Selecting among crystals of space group Imm2 by volume per atom

Which of 12 crystals of space group Imm2 has a volume per atom of 16.03 Å³, within 0.90 Å³? To answer this, the candidates are calculated one at a time with MACE-MPA-0 in MACE.

The mean atomic mass is already known for all candidates. It is given in the table below.

```
candidate      mean atomic mass (u)
Al4GaSb3P2                       60
Hf2TiSnPb4O12                    77
ZrSi2SnC2                        48
MgZn2Se3                         65
ZrHfTiO6                         46
KNaLa2Ti4O12                     36
SrAl2Ga2                         56
GeSn2Pb3                        155
In3SbPN                          85
GaIn4P5                          68
Cs2La2Sb2O                      115
BaSn2PbO6                        68
```

The choice is guided by earlier results. For crystals of space group Imm2, those with a higher mean atomic mass mostly show a larger volume per atom.

The search starts with Al4GaSb3P2. It gives 25.75 Å³. Since this is too high, KNaLa2Ti4O12 is chosen next. Its mean atomic mass, 36 u, is lower. It gives 12.13 Å³. A linear estimate from the last two results places the target near a mean atomic mass of 43 u. The closest remaining candidate is ZrHfTiO6 (46 u). It gives 10.60 Å³. The result for ZrHfTiO6 moved away from the target. This goes against the rule of thumb. So the mean atomic mass is not all that counts. The search goes on. Because the last result is too low, SrAl2Ga2 was taken next, as its mean atomic mass of 56 u is higher, and the calculation gives 21.75 Å³. On a straight line through the last two points, the target lies at a mean atomic mass of about 51 u. ZrSi2SnC2, with 48 u, is nearest among those left. Its result is 15.70 Å³. This crystal fits. Five runs were made in all.